Matching a target formation energy within crystals of space group P-6m2

One candidate at a time, PW91 runs in Quantum ESPRESSO 7.5 look for a crystal among 8 crystals of space group P-6m2 with a formation energy of −1.749 eV/atom, within 0.020 eV/atom.

Each candidate's mean nearest-neighbour distance, taken from earlier calculations:

| candidate | mean nearest-neighbour distance (Å) |
|---|---|
| ZrTaC2 | 2.270 |
| ZrWC2 | 2.227 |
| ZrMoC2 | 2.225 |
| ZrHfC2 | 2.334 |
| CsSr2AsCl2 | 3.227 |
| ScTaS2 | 2.508 |
| TaNbC2 | 2.273 |
| TaInS2 | 2.589 |

Among crystals of space group P-6m2, those whose mean nearest-neighbour distance is larger have mostly shown a lower formation energy in earlier results. The search uses this as a guide.

1. The first candidate, ZrWC2, gives −0.453 eV/atom.
2. This is too high. The next candidate should have a larger mean nearest-neighbour distance. CsSr2AsCl2, at 3.227 Å, gives −1.736 eV/atom.

The result meets the target of −1.749 eV/atom, which ends the search with this crystal.